The density of HfTi3Si4 (Pmmm) should come to 6.09 g/cm³, within 0.02 g/cm³. The question is which pressure achieves this. Runs with PET-OMat-S in UPET 0.3.1 are used to find out. The search is limited to 0, 2.5, 5 and 7.5 GPa. Runs cannot be made at any other setting.

The first run is at 0 GPa. It gives 5.85 g/cm³.

The value so far is too low. It is known that pressure raises the density. The next setting is therefore 5 GPa. It gives 6.09 g/cm³. The result meets the target of 6.09 g/cm³ within the tolerance. The search stops after two runs.